**A target density for IrRe3 (I4/mmm) and the biaxial strain in the (001) plane that yields it**

At which biaxial strain in the (001) plane does the density of IrRe3 (I4/mmm) reach 22.02 g/cm³, within 0.05 g/cm³? We answer this with calculations using PBEsol in VASP 6.6.1. Only a fixed set of settings is available. These are -2, -1, 0, +1 and +2 %.

At 0 %, the first run gives 21.66 g/cm³.

The last result was too low. The next step follows from the fact that stretching a crystal usually lowers its density. We therefore try -1 %. The run gives 21.91 g/cm³.

We moved toward the target but did not reach it. We continue to -2 %. This gives 22.17 g/cm³.

The settings -2 % and -1 % are neighbours. The target of 22.02 g/cm³ lies between their results. Neither result is within the tolerance. The closer one is -1 %, with 21.91 g/cm³. A straight line between the two results reaches 22.02 g/cm³ at about -1.4 %.